This entry determines the pressure at which the volume per atom of In4SbAsP2 (P-4m2) reaches 26.402 Å³, within 0.100 Å³, using GFN1-xTB calculations in tblite. Calculations are available only at the following settings: 0, 2, 4, 6 and 8 GPa.

A first calculation at 4 GPa returns 27.048 Å³. So far the result is too high, and pressure lowers the volume per atom. The search therefore moves to 6 GPa, which gives 26.421 Å³. With that, the result lies within the tolerance, and the search stops after two runs.